### Matching a target minimum direct gap among crystals of four elements

The minimum direct gap of 12 crystals of four elements is not yet known. One with 0.921 eV, within 0.200 eV, is wanted. They are calculated one at a time with MS2 in GPAW 26.7.0. The geometries come from an earlier relaxation with PBE. Known beforehand is the mean atomic mass of every candidate:

```
candidate           mean atomic mass (u)
Mg3Zn2CdS6 (P3m1)                   42.4
ZrHfGe2O8 (I-4)                     45.2
CsLaAl2As2 (Pm)                     79.3
Na2Tl2PBr (P4mm)                    94.3
TiWBi2O8 (C2)                       64.8
ZrTi2Pb3O9 (P4mm)                   63.5
Li2TaNbSe6 (R3)                     76.2
Cd2HgSeS2 (P3m1)                    94.8
RbKCd2F6 (Fm-3m)                    46.3
Mg5HgTe4Se2 (P3m1)                  82.5
CsTlAs2F12 (P-1)                    44.7
ZrHfSi2O8 (I-4)                     37.8
```

Earlier results on crystals of four elements give a trend. Where the mean atomic mass is higher, the minimum direct gap is mostly smaller. The choice of candidate follows it.

The search starts with Mg3Zn2CdS6. The result is 2.299 eV. The result lies above the target. Next is TiWBi2O8, with a higher mean atomic mass of 64.8 u. It gives 2.193 eV. This is above the target. A candidate with a higher mean atomic mass is needed, and CsLaAl2As2 (79.3 u) is chosen. It gives 0.553 eV. A linear estimate from the last two results gives a mean atomic mass of about 76.0 u. The nearest remaining candidate is Li2TaNbSe6, with 76.2 u. Its result is 0.998 eV. This crystal matches the target. The search ends after four runs.